At what pressure does the lattice parameter a of Al6C3N2 (R-3m) reach 3.213 Å, to within 0.003 Å? In this example we answer that question with SCAN+rVV10 calculations in VASP. We are limited to a fixed set of settings here, namely 0, 3, 6 and 12 GPa, so no other values can be chosen.

At 0 GPa, the first run comes out at 3.246 Å.

At the moment the value is too high. It helps to recall that pressure usually shortens the lattice parameters. Following this, we choose 6 GPa, and the result is 3.212 Å. That is close enough to the target of 3.213 Å, and we can stop.